Among 12 crystals of space group R3 that contain oxygen, a crystal with a band gap of 3.5 eV, to within 0.1 eV, was sought. Candidates were calculated one after another with PBE+U, using SIESTA. These calculations were performed on structures relaxed in advance with PBE. The mean atomic mass of each candidate was already known and is listed in the following table.

| candidate | mean atomic mass (u) |
|---|---|
| Zn2GeSnO6 | 41.81 |
| Hf2FeCuO6 | 57.24 |
| TiZn2GeO6 | 34.73 |
| MgTi2ZnO6 | 28.14 |
| MgGeSn2O6 | 43.03 |
| ScFeBi2O6 | 61.48 |
| MgTi2MnO6 | 27.10 |
| TiCd2GeO6 | 44.13 |
| MgTi2GeO6 | 28.87 |
| MgSi2GeO6 | 24.91 |
| Zr2FeCuO6 | 39.78 |
| Mg2TiGeO6 | 26.51 |

In earlier results for crystals of space group R3 that contain oxygen, crystals whose mean atomic mass was higher mostly had a smaller band gap. Candidates were chosen with this in mind.

The first calculation, for MgTi2MnO6, yielded 2.6 eV.

Being too low, the result led to the choice of MgSi2GeO6, a crystal with a lower mean atomic mass of 24.91 u, which yielded 3.6 eV.

This crystal satisfied the requirement of 3.5 eV, and the search closed after two runs.